Task: find the biaxial strain in the (001) plane at which the in-plane stress of YSc5N6 (Pmmm) reaches -7.7 GPa, within 0.7 GPa. Calculations with PET-MAD-S 1.6 in UPET answer this. The available settings are limited to -1.6, -0.8, +0.8 and +1.6 %. No other values can be run.

Run 1 is at -0.8 %: -3.6 GPa.

More stretching needs more tensile stress. As the value is too high, -1.6 % is the next setting to try. It gives -7.5 GPa. The result lies within the tolerance, and no further runs are needed.